For 16 crystals of space group R-3m, r2SCAN+D3(BJ) calculations in VASP 6.6.1 determine the minimum direct gap one crystal at a time until one matches 3.26 eV within 0.10 eV.

The table below shows the volume per atom of each candidate, as found in earlier calculations.

```
candidate	volume per atom (Å³)
LiAuCl2	18.654
Sb2TeSe2	28.772
MgGeN2	9.279
NaTlF2	15.957
ZnTe	27.800
Al4C3	11.306
B4PN3	11.086
Bi2Se3	29.007
ZrS2	23.227
LiSbTe2	27.754
MgTe	32.799
InTe	36.067
La2GeBr2	33.454
BP	11.534
P2Te2Se	24.148
LiSbSe2	22.474
```

Earlier results for crystals of space group R-3m show that those with a larger volume per atom mostly have a smaller minimum direct gap. This guides the choice among the candidates.

1. The first candidate is InTe, with a minimum direct gap of 0.68 eV.
2. Too low, so we choose NaTlF2, whose volume per atom is smaller at 15.957 Å³. Its result is 3.10 eV.
3. A linear estimate through the last two results gives a volume per atom of about 14.627 Å³ for the target. BP, at 11.534 Å³, comes closest among those left and yields 2.79 eV.
4. Against the rule of thumb, BP lands further from the target. The volume per atom alone does not decide the outcome. To raise the value, the next candidate is MgGeN2, with a smaller volume per atom of 9.279 Å³. It gives 3.58 eV.
5. A straight line through the last two results puts the target at a volume per atom of about 10.192 Å³. Among the remaining candidates, B4PN3 comes nearest (11.086 Å³), and it gives 3.21 eV.

With this result inside the tolerance, the search is complete.